### Finding a target elastic constant C13 among crystals of four elements

Here we search 15 crystals of four elements for an elastic constant C13 of 147.1 GPa, allowing 6.0 GPa. The calculations use SevenNet-l3i5 in SevenNet 0.13.0 and treat one candidate at a time.

The following table gives the volume per atom for each candidate, as obtained in earlier calculations.

\begin{tabular}{lrr}
\hline
candidate & structure & volume per atom (Å³) \\
\hline
LaTa2AgO7 & P4/mmm & 15.2 \\
In3AsPN & P3m1 & 23.6 \\
Co3RuSi3Ge & R3 & 11.9 \\
MgZn2CdSe4 & P3m1 & 26.1 \\
LiGa2CuSe4 & I-4 & 23.2 \\
PtSi5SnC5 & P3m1 & 12.6 \\
CaSc2TiO6 & R3 & 12.2 \\
Mg2Zn2CdO5 & R3m & 13.2 \\
BaCoNiAs2 & I-4m2 & 20.3 \\
ZrNb2Co7Mo3 & R3m & 13.4 \\
NbCo3Cu3Ru & P-4m2 & 12.3 \\
LiTa2AgO6 & R3 & 11.9 \\
MgAlInO4 & R3m & 11.5 \\
HfVCN & P3m1 & 10.6 \\
Sc2GaInSe6 & R3 & 25.1 \\
\hline
\end{tabular}

The choice is guided by what earlier results show for crystals of four elements. Within this group, a larger volume per atom mostly comes with a lower elastic constant C13. The first candidate is MgZn2CdSe4, and its elastic constant C13 comes out as 32.5 GPa. Since the value is too low, the next candidate should have a smaller volume per atom. We take LaTa2AgO7, with 15.2 Å³, which gives 55.0 GPa. The result is below the target. We therefore choose a candidate with a smaller volume per atom, namely HfVCN at 10.6 Å³, and obtain 194.8 GPa. The last two results give a linear estimate. The target should lie at a volume per atom of about 12.2 Å³. Among those left, CaSc2TiO6 is closest at 12.2 Å³. It yields 93.2 GPa. A linear estimate gives a volume per atom of about 11.4 Å³. Among the remaining candidates, MgAlInO4 comes closest at 11.5 Å³. It gives 105.0 GPa. At this point the search has found no crystal that fits. The wanted volume per atom should lie between 10.6 Å³ and 11.5 Å³, as the results and the guiding rule indicate, and no candidate left to try lies in that range. Across five runs, the closest value was 105.0 GPa, for MgAlInO4.